From 9 crystals of space group R3m, a crystal is to be identified whose mean nearest-neighbour distance is 2.557 Å, within 0.030 Å. The mean nearest-neighbour distance is obtained one candidate at a time from PBE calculations in VASP 6.6.1. The mean atomic mass is known for every candidate and is given in the following table.

```json
[
  {"candidate": "KNa2Au3Sb2", "mean atomic mass (u)": 115},
  {"candidate": "Li3Ag3Sn2", "mean atomic mass (u)": 73},
  {"candidate": "BiSb", "mean atomic mass (u)": 165},
  {"candidate": "Al2Ga3As3N2", "mean atomic mass (u)": 52},
  {"candidate": "Ga2In2As3P", "mean atomic mass (u)": 78},
  {"candidate": "Mg2Zn3Se2S3", "mean atomic mass (u)": 50},
  {"candidate": "ZnHg3Te3Se", "mean atomic mass (u)": 141},
  {"candidate": "ZrHfC2", "mean atomic mass (u)": 73},
  {"candidate": "In2Pd", "mean atomic mass (u)": 112}
]
```

The choice is guided by earlier results for crystals of space group R3m: where the mean atomic mass is higher, the mean nearest-neighbour distance is mostly larger as well. The first candidate is Al2Ga3As3N2, whose mean nearest-neighbour distance comes out as 2.194 Å. The value is too low. Taking In2Pd next, whose mean atomic mass is 112 u and thus higher, gives 2.799 Å. A straight line through the last two results puts the target at a mean atomic mass of about 88 u. Of the crystals left, Ga2In2As3P comes nearest, with 78 u. It gives 2.521 Å. Since the required mean atomic mass should lie between 78 u and 112 u, as the results and the guiding rule indicate, and since no untried candidate has a mean atomic mass in that interval, the search closes without a result. The closest value found was Ga2In2As3P's, 2.521 Å.